I looked for one of 10 crystals of space group Pa-3 with a volume per atom of 15.5 Å³ within 0.6 Å³, calculating the candidates one by one with PET-OMAD-S in UPET. The table below lists each candidate together with its mean atomic mass, known beforehand.

```
candidate,mean atomic mass (u)
SiO2,20.03
ZnSe2,74.44
MgTe2,93.17
PtAs2,114.97
GaAs,72.32
PtN2,74.36
PtP2,85.68
CuS2,42.56
PtBi2,204.35
PtSb2,146.20
```

Past results for crystals of space group Pa-3 show the mean atomic mass and volume per atom rising together for the most part, with a higher mean atomic mass generally meaning a larger volume per atom. That shaped the order of the search. I started with SiO2, which came out at 7.4 Å³. Too low, so I moved to a crystal with a higher mean atomic mass, namely PtP2 (85.68 u), which gave 15.4 Å³. So this is the crystal in question, and the search ended after two runs.